**Finding the biaxial strain in its plane that gives MoSeS (single layer) a target band gap**

For MoSeS (single layer), we search for the biaxial strain in its plane that gives a band gap of 1.074 eV within 0.030 eV, using PBE in CP2K. A run is possible at -1, 0, +1 and +2 %, and at no setting in between or beyond.

We start at +1 % and obtain 1.274 eV. The result exceeds the target. To learn which way to move, we add a run at +2 % and get 1.072 eV. With this result inside the tolerance, the search is complete. Interpolated between the runs, exactly 1.074 eV corresponds to about +1.99 %.